We sought the pressure at which the lattice parameter a of TiRu (CsCl type) reached 3.034 Å to within 0.001 Å, using PBEsol calculations in CP2K. The available runs covered 0, 1.5, 3 and 4.5 GPa and no other settings.

Starting at 3 GPa, we obtained 3.036 Å.

4.5 GPa came next and gave 3.030 Å. It was chosen because the value had been too high and pressure usually shortens the lattice parameters.

The target of 3.034 Å fell between the results of two adjacent settings, 3 GPa and 4.5 GPa. Neither was within the tolerance, so the search found no setting. The closest result, 3.036 Å, came from 3 GPa. A linear estimate placed the target near 3.5 GPa.